## Finding the strain along [001] under uniaxial stress that gives ZrSiGe (C2/c) a target mean nearest-neighbour distance

At which strain along [001] under uniaxial stress does the mean nearest-neighbour distance of ZrSiGe (C2/c) reach 2.680 Å, within 0.002 Å? You answer this with PBEsol calculations in VASP. Only the settings -3.6, -2.4, -1.2 and 0 % are available for runs.

Run one uses −1.2 % and returns 2.667 Å. So far the result is too low. We know that stretching a crystal usually moves its atoms apart. This tells us which side to search, and the next run uses 0 %, which gives 2.681 Å. The value is within the tolerance, and the search ends after two runs.